Finding a crystal with a set effective hole mass among crystals that contain nitrogen

Which of 13 crystals that contain nitrogen has an effective hole mass of 0.228 mₑ, within 0.020 mₑ? To answer this, the effective hole mass was calculated one candidate at a time using PBE in VASP. For each of the candidates, the minimum direct gap had already been calculated previously, and the values are listed below.

| candidate | minimum direct gap (eV) |
|---|---|
| Sc4GaN5 (R-3m) | 1.358 |
| YAlN2 (P4/mmm) | 0.302 |
| Y6AlGaN8 (C2/m) | 0.856 |
| Lu2AlGaIn2N6 (Pm) | 1.510 |
| ScAlGa4N6 (P3m1) | 2.201 |
| AlGa3In4N8 (P-4) | 0.482 |
| Al2GaB3P3N3 (P31m) | 0.996 |
| ScIn5N6 (Cm) | 0.380 |
| Al2GaP2N (I-4m2) | 0.372 |
| Al5InN6 (P3m1) | 1.382 |
| Y2Sc2Al3N7 (R-3m) | 1.310 |
| Ca3Al2N4 (C2/c) | 2.537 |
| Ga2InBN4 (Pm) | 1.216 |

Among crystals that contain nitrogen, previous results suggest that when the minimum direct gap is larger, the effective hole mass is mostly larger too, so this relation was used to select candidates.

The first candidate is Ga2InBN4, whose effective hole mass comes out as 0.390 mₑ. As this is too high, a crystal with a smaller minimum direct gap was needed, so Y6AlGaN8 (minimum direct gap of 0.856 eV) came next and gave 0.461 mₑ. Contrary to the rule of thumb, the result for Y6AlGaN8 went away from the target, showing that the minimum direct gap is not all that counts, and so the search carries on. Because the last result is too high, YAlN2 was taken next, as its minimum direct gap of 0.302 eV is smaller, and the calculation gives 0.176 mₑ. According to a straight line through the last two results, a minimum direct gap of about 0.403 eV should meet the target. The closest of the remaining crystals is ScIn5N6, with 0.380 eV, which gives 0.228 mₑ. This is close enough to the target of 0.228 mₑ, so this crystal is the one that was sought, found after four runs.